# Screening films that contain magnesium for a wanted work function

The question for this entry: which of 14 films that contain magnesium has a work function of 5.34 eV, within 0.10 eV? We calculate the work function with PBEsol in VASP, one candidate at a time.

The following table collects the mean nearest-neighbour distance of the candidates from earlier calculations.

```
candidate,crystal structure,film,mean nearest-neighbour distance (Å)
Mg2Zn3CuO6(10-10),–,"10 Å, Cu at the surface",1.98
Mg2Au3(0001),P-3m1,16.8 Å,2.70
MgCuS2(100),C2/m,6.7 Å,2.35
Mg2Pb(10-10),CdI2 type,8.8 Å,3.07
MgCdO2(10-10),R-3m,4.5 Å,2.01
Sr5Mg(10-10),R32,8.1 Å,3.61
MgGaIn2(110),I-4m2,4.4 Å,3.00
MgIn2(010),C2/m,6.5 Å,3.16
MgIn2Pd3(110),–,"14 Å, Mg at the surface",2.76
BaMgSi(100),P4/nmm,9.2 Å,2.90
LuMg(11-20),–,"10 Å, Lu at the surface",3.21
SrMgCuSb2(11-20),P3m1,8.9 Å,2.75
Mg6CdAg(10-11),–,"7 Å, Ag at the surface",2.86
MgZrInRu(110),P4mm,9.3 Å,2.73
```

Among films that contain magnesium, a larger mean nearest-neighbour distance mostly goes with a smaller work function, according to earlier results. This tells us where to look first.

1. The first candidate is Mg2Zn3CuO6(10-10). Its work function comes out as 5.80 eV.
2. The result is above the target. We move to a larger mean nearest-neighbour distance and pick MgCuS2(100) (2.35 Å), which gives 5.30 eV.

That is within the tolerance, so this is the crystal we were looking for.